Using GPAW with HSE06@PBE, we search for the biaxial strain in the (010) plane that brings the band gap of WMo3S8 (Pmm2) to 1.16 eV within 0.01 eV. Structures were relaxed beforehand with r2SCAN+D3(BJ). The accessible settings are restricted to -0.75, 0, +0.75 and +1.5 %.

We begin at -0.75 % and obtain 1.40 eV. An end setting was tried first, and its result exceeded the target. Settings on one side are left, so +0.75 % is run next, yielding 1.31 eV. The step went the right way but not far enough, so +1.5 % follows. It gives 1.15 eV. The result lies within tolerance, so the search stops after three runs. An exact 1.16 eV would follow at about +1.453 %, interpolated between runs.